Calculations with r2SCAN in the unnamed code were used to determine at which pressure the lattice parameter c of IrO2 (rutile) came to 3.154 Å, within 0.001 Å. Runs could be performed only at 0, 1.5, 3 and 4.5 GPa.

A first run was made at 0 GPa and gave 3.162 Å. At this stage the result was too high. It is known that pressure usually shortens the lattice parameters, so the search moved to 3 GPa. There the value was 3.156 Å. A straight line through the last two runs reached the target at about 4.0 GPa. The nearest available setting was 4.5 GPa, which gave 3.154 Å. Since this fell within the tolerance, the search stopped after three runs.